Picking a crystal by its maximum zone-centre phonon frequency without LO shift among crystals that contain tellurium

We search 12 crystals that contain tellurium for a maximum zone-centre phonon frequency without LO shift of 213 cm⁻¹, within 8 cm⁻¹, calculating one candidate after another with PBE in VASP. Earlier calculations provide the volume per atom for every candidate, listed in the following table.

| candidate | structure | volume per atom (Å³) |
|---|---|---|
| Ru2Sb2TeS | P2_1 | 20.8 |
| CuAg2TeS3Cl | Cm | 23.9 |
| GeSnTe2 | R-3m | 29.9 |
| NbTe4 | P4/mcc | 30.4 |
| HgZnTe2 | R3m | 33.1 |
| CaTiTeO2 | P4/mmm | 18.3 |
| MgZnHgTe3 | P3m1 | 33.6 |
| ZnHgTeS | P3m1 | 28.2 |
| WTeO6 | R-3 | 12.8 |
| ZnHg2Te3 | C2 | 31.8 |
| Mg2Zn2TeSe3 | Cm | 26.8 |
| Zn4TeSe3 | Cm | 25.0 |

Among crystals that contain tellurium, a larger volume per atom has mostly gone with a lower maximum zone-centre phonon frequency without LO shift in earlier results. That guides which candidate we try.

The first candidate is ZnHgTeS, and its maximum zone-centre phonon frequency without LO shift comes out as 270 cm⁻¹. Too high, which points to a larger volume per atom. NbTe4, at 30.4 Å³, gives 217 cm⁻¹. The search stops with this crystal, since it is the one we were looking for.